Question: what biaxial strain in the (110) plane gives Zr2SiGeO8 (I-4m2) a band gap of 7.036 eV, within 0.010 eV? Runs at several settings with G0W0@HSE06 in VASP 6.6.1 answer it. Structural relaxation was done first, with r2SCAN, and the calculations here were run on the resulting structures. The calculations are limited to -1, 0, +1 and +2 %, and no other settings are possible.

A first calculation at 0 % gives 7.311 eV. The result lies above the target. To find the direction, a second point is calculated at +2 %. It gives 7.041 eV. That is close enough to the target 7.036 eV, and the search ends after two runs.